Which of 8 crystals of space group P-3m1 that contain gold has a density of 11.5 g/cm³, within 0.2 g/cm³? The density is calculated with EAM in LAMMPS, one candidate at a time.

The mean atomic mass of each candidate is known beforehand. The values are:

```
candidate  mean atomic mass (u)
AuMo2                       130
TiAu                        122
AgAu2                       167
Ag3Au                       130
Au5Mo                       180
AgAu3                       175
AuPd                        152
Cu9Au2Pt                     97
```

For crystals of space group P-3m1 that contain gold, earlier results indicate that a higher mean atomic mass mostly goes with a higher density. The search uses this relation.

We start with AuPd, which gives 15.6 g/cm³. The value is too high. Moving to a lower mean atomic mass, we calculate TiAu, whose mean atomic mass is 122 u, and obtain 11.6 g/cm³. Its result lies within the tolerance, so this is the crystal that was looked for.